### Looking for the share of Bi replaced by As that gives BaMg2Bi2 (P-3m1) the wanted Young's modulus

Task: tune the share of Bi replaced by As until BaMg2Bi2 (P-3m1) has a Young's modulus of 54 GPa, within 2 GPa. All runs are PET-OMAD-S in UPET. The available settings are limited to 0, 25, 50, 75 and 100 %, and the answer must be sought among these.

Starting point 75 %, result 69 GPa. That is too high, and one run doesn't show which way to go, so we tried 50 % next. It gives 65 GPa. The last step went the right way but not far enough, so we went on to 25 %. It gives 54 GPa. Close enough to 54 GPa, so we're done.